Of 11 crystals that contain aluminium, we looked for one with an elastic constant C44 of 12.1 GPa to within 1.0 GPa, calculating the elastic constant C44 with LDA in CP2K for one candidate at a time.

Each candidate's formation energy, taken from earlier calculations, is given in the table.

```
candidate          formation energy (eV/atom)
AlInP2 (P3m1)                          -0.395
AlGaCdTe4 (I-4)                        -0.397
Al7AsP6 (R3m)                          -0.614
AlIn2SbAs2 (P3m1)                      -0.188
Al2InP2N (I-4m2)                       -0.573
AlSb (Pa-3)                            -0.095
AlCd (Fd-3m)                            0.219
Al2PN (P3m1)                           -0.859
AlIn2Sb2N (I-4m2)                       0.069
AlGa2As2N (P3m1)                       -0.350
AlNi (CsCl type)                       -0.696
```

In earlier results for crystals that contain aluminium, the elastic constant C44 was mostly lower when the formation energy was higher. The candidates were chosen with this in mind. The search began with AlInP2, at 32.0 GPa. Since the result was too high, we chose AlIn2SbAs2, with a higher formation energy of -0.188 eV/atom. It gave 25.4 GPa. The result was above the target, so AlSb came next, at a higher formation energy of -0.095 eV/atom. It gave 36.5 GPa. Against the rule, the result for AlSb was further from the target. Factors other than the formation energy played a part, and the search went on. To bring the value down, we picked AlCd, with a higher formation energy of 0.219 eV/atom, and obtained 11.8 GPa. It met the target of 12.1 GPa, so no further crystals were examined.